For BaGa2As2 (P2_1/c), the biaxial strain in the (001) plane is varied until the mean nearest-neighbour distance comes to 2.6975 Å within 0.0010 Å. Runs use GPAW 26.7.0 with PBE. Calculations can be run at -1.2, 0, +1.2 and +2.4 % and at no other settings.

At 0 %, the first calculation gives 2.7011 Å. The value is too high, and stretching a crystal usually moves its atoms apart. The next setting is therefore -1.2 %, with a result of 2.6936 Å. No setting meets the tolerance. -1.2 % and 0 % are neighbours whose results bracket 2.6975 Å, and the closer of the two is 0 % at 2.7011 Å. Linear interpolation places the target near -0.6 %.